Calculations with PET-OMAD-S+D3(BJ) in UPET search 12 crystals of three elements for a Debye temperature of 538.84 K, within 10.00 K. One candidate is calculated at a time.

The mean nearest-neighbour distance of every candidate is known from earlier calculations. It is listed in the following table.

```json
[
  {"candidate": "GaAlN2 (R-3m)", "mean nearest-neighbour distance (Å)": 2.04},
  {"candidate": "Al2SbAs (P-4m2)", "mean nearest-neighbour distance (Å)": 2.50},
  {"candidate": "AlIn4As5 (R3m)", "mean nearest-neighbour distance (Å)": 2.55},
  {"candidate": "Ga6InN7 (R3m)", "mean nearest-neighbour distance (Å)": 1.94},
  {"candidate": "AlIn3N4 (Pmm2)", "mean nearest-neighbour distance (Å)": 2.01},
  {"candidate": "NaLi2As (Heusler)", "mean nearest-neighbour distance (Å)": 2.69},
  {"candidate": "AlIn3P4 (P-4m2)", "mean nearest-neighbour distance (Å)": 2.46},
  {"candidate": "Al5InP6 (P3m1)", "mean nearest-neighbour distance (Å)": 2.36},
  {"candidate": "ZnCd2Se3 (Imm2)", "mean nearest-neighbour distance (Å)": 2.48},
  {"candidate": "Zn3Te2Se (Imm2)", "mean nearest-neighbour distance (Å)": 2.48},
  {"candidate": "Zn6Se5S (Cm)", "mean nearest-neighbour distance (Å)": 2.37},
  {"candidate": "GaAlSb2 (I-42d)", "mean nearest-neighbour distance (Å)": 2.62}
]
```

Among crystals of three elements, a larger mean nearest-neighbour distance mostly goes with a lower Debye temperature, according to earlier results. The search made use of this.

1. The search starts with AlIn3N4. The result is 426.72 K.
2. This falls short of the target. Ga6InN7 is chosen next, since its mean nearest-neighbour distance of 1.94 Å is smaller. The result is 544.32 K.

This is the crystal that was looked for. No further crystals were checked.